### Locating a target value of minimum direct gap among crystals that contain silicon

This section describes a search among 14 crystals that contain silicon for a minimum direct gap of 4.524 eV (tolerance 0.200 eV). Candidates were calculated sequentially with PBE in VASP.

Each candidate's mean nearest-neighbour distance is already known from earlier calculations, and the values are tabulated as follows.

| candidate | mean nearest-neighbour distance (Å) |
|---|---|
| Ti3Si3N8 (P-6) | 1.7991 |
| TiSi5C6 (P31m) | 1.9007 |
| Y2Si3N4O3 (P-42_1m) | 1.8045 |
| Si5Ge3 (P-43m) | 2.3946 |
| SiO2 (Imma) | 1.6174 |
| Si3GeO8 (P-4m2) | 1.6246 |
| SiSnSe4 (P2) | 2.3879 |
| KAgSiF6 (F-43m) | 1.9443 |
| Si5GeSn2 (Pm) | 2.4240 |
| Si4Ge5Sn (Imm2) | 2.4416 |
| Si2As2O (Cmc2_1) | 1.9550 |
| Mg4SiGeO8 (C2/m) | 1.8854 |
| Y2Si3As4O3 (P-42_1m) | 2.0661 |
| Mg2In2CdSiO8 (Cm) | 1.9488 |

The choice of the next candidate draws on earlier results for crystals that contain silicon, in which a larger mean nearest-neighbour distance was mostly accompanied by a smaller minimum direct gap.

The first calculation, for Si5GeSn2, yields a minimum direct gap of 0.408 eV.

The result is under the target, so we moved to Si3GeO8, a crystal with a smaller mean nearest-neighbour distance (1.6246 Å). Its value is 4.646 eV.

The search thus ends with this crystal, whose value agrees with the target of 4.524 eV within the tolerance.